# Matching a target mean nearest-neighbour distance within a set of crystals of four elements

Which of 12 crystals of four elements has a mean nearest-neighbour distance of 1.8526 Å, within 0.0100 Å? The mean nearest-neighbour distance is calculated with PBEsol in Quantum ESPRESSO for one candidate at a time.

Candidates, with mean atomic mass as already known:

```
candidate           mean atomic mass (u)
InPb2SbO6 (P4/mmm)                 74.70
GaIn3SbAs3 (Pm)                    95.09
Zr2HfGeO8 (Amm2)                   46.80
Al2GaInO6 (Cm)                     33.45
Ta2InCuO6 (R32)                    63.63
TiMoPb2O6 (I4/m)                   65.42
MgCdSn2O6 (R3)                     47.01
BeCd2SeS2 (Imm2)                   62.82
Ba2CaWO6 (I4/m)                    59.46
NbMoCN (Pmm2)                      53.72
Sr2NbAlO6 (P4/mmm)                 39.11
HfMo2CN2 (P3m1)                    68.40
```

Earlier results for crystals of four elements show that those with a higher mean atomic mass mostly have a larger mean nearest-neighbour distance. This guides the choice of candidates. First candidate: Zr2HfGeO8. Its mean nearest-neighbour distance is 1.9604 Å. Too high. Next is Sr2NbAlO6, with the lower mean atomic mass of 39.11 u, giving 2.0776 Å. Against the rule of thumb, Sr2NbAlO6 lies further from the target. So mean atomic mass does not decide alone. The search goes on. A candidate with a lower mean atomic mass should bring the value down. The next one is Al2GaInO6, whose mean atomic mass is 33.45 u, and it gives 1.8482 Å. This is the crystal that was sought. The search ends.